For Ga3In2As5 (C2), we seek the strain along [100] under uniaxial stress that yields a volume per atom of 24.40 Å³ to within 0.02 Å³, by means of PBEsol calculations in VASP. The settings considered here are limited to -3.6, -2.4, -1.2 and 0 %.

The first calculation, at 0 %, gives 24.75 Å³. The present value is too high. Because stretching a crystal usually gives it more volume, the appropriate next setting is -1.2 %, and this yields 24.63 Å³. A straight line through the last two runs reaches the target at approximately -3.5 %. The nearest available setting, -3.6 %, gives 24.40 Å³. The target is reproduced within the tolerance, and the search terminates at this point.